Using MACE-MPA-0 in MACE, we calculate the lattice parameter a of PbSe (rock salt) at several settings of the share of Se replaced by Te, looking for the one that gives 6.235 Å within 0.020 Å. Runs are available at 0, 25, 75 and 100 % and at no other settings.

The first run, at 100 %, gives 6.565 Å. The value from the first run, made at the end of the range, is too high. The remaining settings all lie on one side, so 75 % comes next. It yields 6.496 Å. Since the last step helped but fell short, the next run is at 0 %, further along. It gives 6.229 Å. That is within the tolerance, and no further runs are needed. Interpolated between the runs, the setting for exactly 6.235 Å is about 1.7 %.